# NbAs (I4_1md): finding the biaxial strain in the (110) plane that gives a target volume per atom

The aim was a volume per atom of 17.7 Å³ for NbAs (I4_1md), within 0.1 Å³, by varying the biaxial strain in the (110) plane. Calculations used PBEsol in VASP 6.6.1. Only -2, -1, 0, +1 and +2 % are available as settings for the runs.

A first calculation at 0 % yields 17.2 Å³. It is known that stretching a crystal usually gives it more volume. The result so far was too low, so the next setting was +1 %. This gave 17.4 Å³. A straight line through the last two runs reaches the target at about +2.5 %. The nearest available setting is +2 %, which gives 17.7 Å³. This meets the target within the tolerance. The search required three runs.